**Biaxial strain in the (001) plane as a control parameter for the minimum direct gap of CsSnI2Br (P4/mmm)**

At which biaxial strain in the (001) plane does CsSnI2Br (P4/mmm) reach a minimum direct gap of 0.29 eV, within 0.01 eV? We determine this by PBE+D3 calculations with GPAW. All structures come from a preceding relaxation carried out with r2SCAN. For this question, only the settings -1.5, -0.75, 0, +0.75 and +1.5 % are open to us in the runs.

Run 1 is made at 0 %. Result: 0.33 eV. The value is above the target. A single run does not show the direction, so we try +1.5 % next and obtain 0.41 eV.

The last two runs, joined by a straight line, point to roughly -0.75 %. At -0.75 %, the nearest setting available, the result is 0.29 eV. The result is within the tolerance, which completes the search. In total we made three runs.